## Finding the strain along [100] under uniaxial stress that gives NbVW2S8 (Pmm2) the wanted density

Goal: find the strain along [100] under uniaxial stress at which the density of NbVW2S8 (Pmm2) is 6.031 g/cm³, give or take 0.006 g/cm³. The calculations are done with PBE+D3(BJ) in VASP. Only a fixed set of settings is available for runs, namely -1, 0, +1 and +2 %.

The first run, at 0 %, gives 6.074 g/cm³. Running +2 % next gives 5.997 g/cm³. The choice of side comes from the fact that stretching a crystal usually lowers its density, and the value before it was too high. A straight line through the last two runs reaches the target at about +1.1 %. The nearest available setting is +1 %, which gives 6.034 g/cm³. With that, the result is inside the tolerance and no further runs are needed.